# Target pressure of Si (Ia-3) and the corresponding biaxial strain in the plane normal to [001]

The task is to find the biaxial strain in the plane normal to [001] at which the pressure of Si (Ia-3) reaches -3.5 GPa, to within 0.3 GPa. Calculations with PBEsol in the unnamed plane-wave code are used to answer it. Calculations can only be run at the following settings: +0.56, +0.99, +2.39 and +3.87 %.

We began at +0.56 %, which gives -0.7 GPa. It is known that stretching a crystal lowers the pressure in it. As the present value is too high, the next run uses +2.39 %, which returns -2.9 GPa. That was in the right direction but short of the target. Going further, to +3.87 %, gives -4.5 GPa. The search ends without a match. Settings +2.39 % and +3.87 % are adjacent and bracket the target of -3.5 GPa, yet both fall outside tolerance. +2.39 % comes closest with -2.9 GPa, and linear interpolation places the target at roughly +2.95 %.

A complete record of the runs, in order of execution, is given in the table below.

| strain (%) | pressure (GPa) |
|---|---|
| 0.56 | -0.7 |
| 2.39 | -2.9 |
| 3.87 | -4.5 |